Our goal was a volume per atom of 10.447 Å³, within 0.050 Å³, for SiC (wurtzite). The question was which biaxial strain in the (10-10) plane gave this, and we found out by calculation with Tersoff in LAMMPS 22 Jul 2025. We could only run calculations at 0, +1.5, +3 and +4.5 %, so we limited the search to these settings.

We started at 0 % and got 10.355 Å³.

At this point the value was too low. We knew that stretching a crystal usually gives it more volume, so we chose +1.5 % as the next setting, on the side that this pointed to. It gave 10.610 Å³.

Neither 0 % nor +1.5 % gave a result within the tolerance, although the target of 10.447 Å³ fell between them, and no setting lay between these two. The best we could do was 0 %, at 10.355 Å³. Drawing a straight line between the two results, we estimated that the target would be reached at about +0.5 %.